Calculations with LDA in FLEUR were run on one candidate at a time to find which of 10 crystals that contain zinc had a minimum direct gap of 1.857 eV, within 0.100 eV. Structural relaxation had been done earlier with PBEsol, and those structures were used as input.

The table below gives the known mean atomic mass of each candidate.

```
candidate          structure  mean atomic mass (u)
Ca2ZnCl2O2            I4/mmm                    35
Zn3CdSeS3                R3m                    60
ZnCdSeS                 P3m1                    72
ZnO              zinc blende                    41
KZnF3       cubic perovskite                    32
TiZnO3                  C2/m                    32
Ba2ZnWO6               Fm-3m                    62
Zn3Te2Se                Imm2                    88
Zn3CdSe4               P-4m2                    78
MgZnCd2Se4              P3m1                    79
```

Earlier results for crystals that contain zinc showed that those with a higher mean atomic mass mostly had a smaller minimum direct gap. This guided the choice of candidates. The first candidate was Ba2ZnWO6, with a minimum direct gap of 3.082 eV. Since the last result exceeded the target, Zn3CdSe4 was tried next, as its mean atomic mass of 78 u was higher. It gave 0.795 eV. A straight line through the last two results put the target at a mean atomic mass of about 71 u. Of the remaining candidates, ZnCdSeS came nearest, with 72 u, and it gave 0.976 eV. The search ended without a match. Based on the results so far and the rule that guided the search, the wanted crystal was expected to have a mean atomic mass between 62 u and 72 u, but none of the untried candidates fell in that range. The closest result was that of ZnCdSeS, at 0.976 eV.